We look for a band gap of 6.86 eV, within 0.20 eV, among 14 crystals that contain fluorine. Each candidate gets its own PBE calculation in VASP 6.6.1. Below are the candidates with their formation energy, taken from earlier calculations.

```
candidate          formation energy (eV/atom)
Rb2SiF6 (Fm-3m)                        −3.145
Li4AuF5 (R-3m)                         −2.431
Ga4N3F3 (C2)                           −1.060
LiSbF4 (R-3m)                          −2.381
MgMn3F8 (Immm)                         −2.662
Ba2LiAgF6 (Fm-3m)                      −2.963
PbF2 (fluorite)                        −2.394
HfInN2F (P-6m2)                        −0.834
GaF3 (R-3c)                            −2.582
Ba2NF (P-3m1)                          −1.757
MnFeF4 (Cmmm)                          −2.151
LiAgF3 (R3c)                           −1.827
Cs3AlF6 (Fm-3m)                        −3.136
BaGaCuF6 (P312)                        −2.651
```

Earlier results for crystals that contain fluorine show that a higher formation energy mostly goes with a smaller band gap. This guides the choice among these candidates. MnFeF4 is calculated first and gives 0.32 eV. Too low. Next comes Rb2SiF6, whose formation energy is lower at −3.145 eV/atom. Its result is 6.98 eV. Its result lies within the tolerance of the target value, 6.86 eV. This crystal is the one sought.